### Finding the strain along [1-100] under uniaxial stress that gives ZrWMo4N6 (P3m1) a desired transverse strain

To find out which strain along [1-100] under uniaxial stress gives ZrWMo4N6 (P3m1) a transverse strain of 0.252 %, within 0.060 %, we carry out a series of PBEsol calculations in VASP. Calculations are available only at the following settings: -2.4, -1.2, +1.2 and +2.4 %.

The search opens with a run at +1.2 %, which gives -0.287 %. The value so far is too low. Since a crystal that is stretched in one direction usually shrinks across it, the next setting to try is -1.2 %, which gives 0.293 %. This is close enough to 0.252 % to end the search, which took two runs in total. For reference, an interpolation between the runs gives about -1.03 % for exactly 0.252 %.